**Searching crystals of space group Pm that contain selenium for a target volume per atom**

This search looks for a volume per atom of 29.3 Å³, within 0.3 Å³, among 15 crystals of space group Pm that contain selenium, calculating one candidate at a time with PBE in VASP. The table lists the known mean atomic mass of each candidate.

\begin{tabular}{lr}
\hline
candidate & mean atomic mass (u) \\
\hline
Mg4TeSe2S & 51.85 \\
Sc2BiSbTe4Se2 & 108.90 \\
Cd8TeSe3S4 & 87.00 \\
TiNbTe2Se2 & 92.32 \\
Zn8Te3Se2S3 & 72.50 \\
Bi2Sb2Te5Se & 137.85 \\
GaSb3Te5Se & 115.20 \\
Ga3In3TeSe5 & 89.67 \\
Mg4Te2SeS & 57.93 \\
Zn3PbTe2Se2 & 102.06 \\
MgZnCdHgSe4 & 89.82 \\
MgSnPb4Se5S & 116.56 \\
BaZnSeO & 74.42 \\
Mg8TeSeS6 & 37.09 \\
MgCd3SeS3 & 67.09 \\
\hline
\end{tabular}

Within crystals of space group Pm that contain selenium, earlier results indicate that the volume per atom is mostly larger where the mean atomic mass is higher. This guides which candidate comes next.

First calculated is Zn8Te3Se2S3: 24.4 Å³. Below the target. Next is GaSb3Te5Se, whose mean atomic mass is higher at 115.20 u, giving 32.2 Å³. Drawing a straight line through the two latest points gives a mean atomic mass near 99.32 u, so Zn3PbTe2Se2 (102.06 u) is next. It gives 29.3 Å³. That matches the target of 29.3 Å³, so this is the crystal sought. The search ends after three runs.